Adjusting pressure in BaSrSeO (P4/mmm) until the lattice parameter c matches the target

Using PBEsol in GPAW, I vary the pressure until the lattice parameter c of BaSrSeO (P4/mmm) is 6.139 Å to within 0.010 Å. I can only run the calculations at 0, 2, 4 and 6 GPa.

First setting tried: 4 GPa. Result: 6.069 Å. The current value is too low, and pressure usually shortens the lattice parameters. That points me to 0 GPa, which came out at 6.232 Å. By a straight line through the last two results, the target lies at about 2.3 GPa. I ran the nearest setting, 2 GPa, and got 6.143 Å. This is within tolerance, so the search ends after three runs.

The table below collects the runs from this entry in the order I ran them.

| pressure (GPa) | c (Å) |
|---|---|
| 4 | 6.069 |
| 0 | 6.232 |
| 2 | 6.143 |